Task: among 14 crystals that contain molybdenum, find one whose density is 11.499 g/cm³, within 0.300 g/cm³. Candidates are computed one after another. We use LDA in GPAW. Below, each candidate appears with its known mean atomic mass.

\begin{tabular}{lrr}
\hline
candidate & structure & mean atomic mass (u) \\
\hline
Hf2NbMoN4 & P3m1 & 75.23 \\
GaMo3 & Pm-3n & 89.39 \\
Nb2W3Mo2 & C2/m & 132.75 \\
MoS2 & R3m & 53.36 \\
TaMo3 & Fm-3m & 117.20 \\
MoSi2 & fluorite & 50.71 \\
WMoO6 & P4mm & 46.97 \\
WMo2 & P4/mmm & 125.25 \\
TaWMoAs2P & Cm & 106.93 \\
NbMoN2 & P-6m2 & 54.22 \\
Ti4TaAl9Mo2 & Pmmm & 50.45 \\
Nb2RuMo & P4/mmm & 95.71 \\
WMoSe2S2 & P-6m2 & 83.64 \\
WMoSe3S & Cm & 91.46 \\
\hline
\end{tabular}

We limit the rule to crystals that contain molybdenum. For these, earlier results show that a higher mean atomic mass mostly means a higher density. The next candidate is chosen accordingly.

We start with WMoSe2S2. The result is 7.658 g/cm³.

The value falls short of the target. We pick a higher mean atomic mass. TaMo3 has 117.20 u and yields 12.599 g/cm³.

The linear estimate from the last two results is a mean atomic mass of about 109.73 u. The closest remaining candidate is TaWMoAs2P, with 106.93 u. Its result is 11.502 g/cm³.

This matches the target of 11.499 g/cm³. The crystal sought is found after three runs.